To find the biaxial strain in the (001) plane that gives Nb3W2Mo2 (Fmm2) a density of 11.608 g/cm³ (within 0.010 g/cm³), I ran UPET with PET-OMat-S at several settings. Keep in mind that the settings are limited to 0, +0.75, +1.5 and +2.25 %.

The starting point was 0 %, which gave 11.755 g/cm³. We are too high at this point. It is known that stretching a crystal usually lowers its density. That points to +1.5 %, which gives 11.602 g/cm³. This lies within the tolerance of the target. The search took two runs.